This search looks for the biaxial strain in the (100) plane at which ZrSi2GeO8 (P2/m) has a volume per atom of 9.87 Å³, within 0.02 Å³. Each run uses PBE in Quantum ESPRESSO 7.5. Runs are available only at -2, -1, 0, +1 and +2 %.

Run one is at 0 % and gives 9.68 Å³. The last result was too low. The next setting was chosen on the side indicated by a known effect. That effect is that stretching a crystal usually gives it more volume. With +1 %, the value is 9.77 Å³. A straight line through the last two runs reaches the target at about +2.1 %. The nearest available setting is +2 %. It gives 9.87 Å³. This value lies close enough to the target of 9.87 Å³. The search is complete.

Below is a table of all runs from this description, listed in order of execution.

| strain (%) | volume per atom (Å³) |
|---|---|
| 0 | 9.68 |
| 1 | 9.77 |
| 2 | 9.87 |